Which of 16 films with (001) faces that contain tin has a surface energy of 0.788 J/m², within 0.050 J/m²? Surface energy is calculated one candidate at a time with PBEsol in GPAW. From earlier calculations, the candidates have the following mean nearest-neighbour distances.

| candidate | crystal structure | film | mean nearest-neighbour distance (Å) |
|---|---|---|---|
| Na4SnS4(001) | P-42_1c | 10.4 Å | 2.57 |
| Ge2SnO6(001) | C2/c | 10.6 Å | 1.82 |
| AuSn2(001) | I4/mmm | 6.5 Å | 2.96 |
| Ge3Sn4(001) | C2/m | 18.4 Å | 2.84 |
| RhSn(001) | P2_13 | 7.7 Å | 2.64 |
| AgAu2Sn(001) | Cmcm | 7.4 Å | 2.87 |
| Sn(001) | I4_1/amd | 6.3 Å | 2.91 |
| SnTe(001) | rock salt | 12.5 Å | 2.96 |
| Li2AgSn2(001) | I4_1/amd | 5.0 Å | 2.70 |
| SnF2(001) | P2_12_12_1 | 16.3 Å | 2.08 |
| CdSnO3(001) | Pnma | 5.5 Å | 2.06 |
| PtSn4(001) | Ccce | 6.4 Å | 2.64 |
| SnC(001) | rock salt | 11.9 Å | 2.34 |
| SnSiO4(001) | P-42_1m | 11.9 Å | 1.86 |
| SnTe2(001) | Pa-3 | 14.9 Å | 2.83 |
| GeSnO4(001) | P2_1/c | 10.2 Å | 1.89 |

Earlier results for films with (001) faces that contain tin show that those with a larger mean nearest-neighbour distance mostly have a lower surface energy. This guides the choice.

Run 1 is SnTe(001), with surface energy at 0.229 J/m². That is too low, so the next candidate has a smaller mean nearest-neighbour distance: Na4SnS4(001), with 2.57 Å. It gives 0.393 J/m². The value lies below the target, and a candidate with a smaller mean nearest-neighbour distance is taken: SnC(001) (2.34 Å), which gives 0.830 J/m². This is the crystal sought, found after three runs.